This memo reports a search for the biaxial strain in its plane at which GeSe (single layer) has a minimum direct gap of 1.17 eV, to within 0.02 eV. All runs use RPBE in Quantum ESPRESSO. Before these calculations, all structures were relaxed using PBEsol. Only the following settings can be checked: -1.5, 0, +1.5 and +3 %.

The first run, at +1.5 %, gives 1.04 eV.

Too low. With only one point the direction is unclear, so +3 % was tried next, giving 1.17 eV.

Since this is within tolerance, the search ends after two runs.